Among crystals of space group Immm, a crystal with the wanted maximum zone-centre phonon frequency without LO shift

One candidate at a time, PET-OMAD-S calculations in UPET give the maximum zone-centre phonon frequency without LO shift of 9 crystals of space group Immm, with the aim of reaching 663.8 cm⁻¹ within 20.0 cm⁻¹. Values of the bulk modulus for all candidates come from earlier calculations and are shown here.

| candidate | bulk modulus (GPa) |
|---|---|
| Ca2CuO3 | 118.88 |
| Mg5Se4S | 64.59 |
| Nb3V2CN4 | 286.59 |
| WMo3Si8 | 205.05 |
| VPt2 | 261.40 |
| Sc3Al2N5 | 217.60 |
| GaIn3Te3Se | 48.68 |
| Hf3C2N | 242.59 |
| Nb5C2N3 | 290.58 |

Since earlier results for crystals of space group Immm show a higher bulk modulus mostly going with a higher maximum zone-centre phonon frequency without LO shift, the bulk modulus is used to guide the choice. The first result is that of WMo3Si8: 417.1 cm⁻¹. The result is too low. Turning to a higher bulk modulus, the next candidate is Nb5C2N3 (290.58 GPa), which gives 665.9 cm⁻¹. This matches the target of 663.8 cm⁻¹, so the search stops with this crystal.